**Pressure at which PdPbS2 (Imma) attains the wanted density**

Sought is the pressure at which PdPbS2 (Imma) has a density of 7.38 g/cm³, within 0.06 g/cm³. Calculations with PET-MAD-S 1.6 in UPET are used. Calculations can be carried out only at 0, 2, 4 and 8 GPa.

A first run is made at 0 GPa, giving 6.96 g/cm³.

It is known that pressure raises the density. With the current value too low, 2 GPa was therefore chosen next, and 7.36 g/cm³ was obtained.

With this, 7.38 g/cm³ is matched within the tolerance after two runs, and the search is closed.